We search for the pressure that brings the change in volume per atom of Y2GaInO6 (R3) to -6.452 %, with a tolerance of 0.300 %. Each run uses r2SCAN in VASP. The choice of settings is limited to 4, 8, 12 and 16 GPa.

The first run, at 16 GPa, gives -8.086 %. The first result, taken at an end of the range, was too low. This leaves only one direction open. Running with 12 GPa gives -6.308 %. The deviation from the target of -6.452 % is within the tolerance, so no further runs are needed.